### Screening crystals that contain magnesium for a target maximum zone-centre phonon frequency without LO shift

We look for a crystal among 14 crystals that contain magnesium whose maximum zone-centre phonon frequency without LO shift is 593.70 cm⁻¹, to within 30.00 cm⁻¹. Each candidate is calculated in turn with PBE, using Quantum ESPRESSO 7.5.

Earlier calculations provide the volume per atom for every candidate, as summarised below.

| candidate | volume per atom (Å³) |
|---|---|
| MgZnHgTe3 (P3m1) | 33.64 |
| MgH2 (rutile) | 10.23 |
| MgInNi2 (Heusler) | 14.79 |
| LaMg (CsCl type) | 31.14 |
| Li2Mg2Pb2O5 (P-3m1) | 12.22 |
| MgZn2O3 (Imm2) | 12.27 |
| MgCd2Se3 (I-4m2) | 28.84 |
| MgZnW2O8 (P2) | 11.36 |
| MgTe (wurtzite) | 34.48 |
| MgZn2O3 (P3m1) | 12.30 |
| Mg3In (Cu3Au type) | 22.80 |
| Mg3ZnN (Pm-3m) | 15.78 |
| Mg2Sn (antifluorite) | 26.30 |
| Mg2Si (antifluorite) | 21.44 |

The choice of candidates is guided by earlier results for crystals that contain magnesium, in which a larger volume per atom mostly came with a lower maximum zone-centre phonon frequency without LO shift.

1. Starting with MgZnW2O8, we obtain a maximum zone-centre phonon frequency without LO shift of 878.70 cm⁻¹.
2. Since the value is too high, the next candidate is Mg2Si, with a larger volume per atom of 21.44 Å³. Its result is 273.44 cm⁻¹.
3. A straight line through the last two results places the target at a volume per atom of about 16.11 Å³. The closest remaining candidate is Mg3ZnN (15.78 Å³), which gives 483.57 cm⁻¹.
4. From a linear estimate through the last two results, the target lies near a volume per atom of 12.81 Å³. The closest remaining candidate is MgZn2O3 (P3m1), at 12.30 Å³, which gives 565.61 cm⁻¹.

This is the crystal that was looked for, so the search ends here.